Among 16 crystals that contain tin, we look for one whose band gap lies within 0.070 eV of 3.511 eV. The calculations use GPAW 26.7.0 at the PBE level, one candidate at a time. The crystal structures were relaxed beforehand with PBEsol.

The candidates, with their known values of mean atomic mass, are as follows.

| candidate | structure | mean atomic mass (u) |
|---|---|---|
| InAgAuSn | Pmm2 | 134.59 |
| Co3Sn2Se2 | R-3m | 81.74 |
| SnTeO4 | Cmmm | 51.72 |
| TiCu2SnO6 | R3 | 38.97 |
| ZrMn2SnO6 | R3 | 41.58 |
| CsSnI3 | cubic perovskite | 126.46 |
| RbSn2PCl6 | P4/mmm | 56.66 |
| GeSnO4 | Pmmm | 42.56 |
| CaCu2SnSe4 | I-42m | 75.22 |
| Si2Ge2SnPb | Cm | 87.89 |
| K2SnSe3 | P-1 | 72.30 |
| Hf3Nb3SnSb | R3 | 131.83 |
| SiSn | zinc blende | 73.40 |
| TiSi2SnO8 | P3m1 | 29.23 |
| GeSn2Pb5 | P3m1 | 168.26 |
| Mg2GeSn5O8 | Pm | 52.67 |

In earlier results for crystals that contain tin, crystals whose mean atomic mass is higher mostly have a band gap that is smaller. This trend steers the search.

The search starts with TiCu2SnO6. Its band gap comes out at 0.000 eV.

Too low. The next choice is TiSi2SnO8, whose mean atomic mass of 29.23 u is lower, and it yields 3.515 eV.

The value is close enough to 3.511 eV, so this is the crystal required.